This search covers 14 crystals of space group P6/mmm. The target maximum zone-centre phonon frequency without LO shift is 379 cm⁻¹, with a tolerance of 20 cm⁻¹. One candidate at a time is calculated with SevenNet-l3i5, using SevenNet. The bulk modulus of every candidate is known from earlier calculations. It is shown below.

| candidate | bulk modulus (GPa) |
|---|---|
| FePdSn2 | 99.3 |
| Ni3AuSn2 | 119.7 |
| Ni3Sn2Sb | 107.8 |
| AgRu3Si2 | 195.0 |
| LaCo3Si2 | 150.9 |
| LaRu3Pb2 | 126.9 |
| SrHfCu10 | 109.5 |
| Ni3CuSn2 | 119.6 |
| TiCo6Si6 | 212.2 |
| MgCo6Si6 | 191.7 |
| IrPb | 117.7 |
| ZrIr3B2 | 275.6 |
| NbMoB4 | 292.1 |
| ZrRu3B2 | 255.5 |

Earlier results for crystals of space group P6/mmm show a pattern. Those with a higher bulk modulus mostly have a higher maximum zone-centre phonon frequency without LO shift. This guides our choice among them.

The first crystal tried is Ni3CuSn2. The result is 278 cm⁻¹.

This is below the target. A higher bulk modulus should help. LaCo3Si2 has a bulk modulus of 150.9 GPa, and its result is 376 cm⁻¹.

This value is close enough to 379 cm⁻¹. The search is complete after two runs.